# Dependence of the lattice parameter a of ZrHfO4 (Cmmm) on pressure

The pressure required for the lattice parameter a of ZrHfO4 (Cmmm) to reach 6.755 Å, within a tolerance of 0.006 Å, is located by a series of LDA runs in Quantum ESPRESSO 7.5. The search was confined to the discrete settings 0, 4, 8 and 12 GPa.

The first run, at 8 GPa, gives 6.672 Å. The value obtained so far was too low. Since pressure usually shortens the lattice parameters, the search was moved to 4 GPa, where 6.713 Å was obtained. From a straight line through the two most recent results, the target is expected at about -0.1 GPa. At 0 GPa, the nearest available setting, 6.758 Å is obtained. The result falls within the tolerance, and the search was terminated at this point.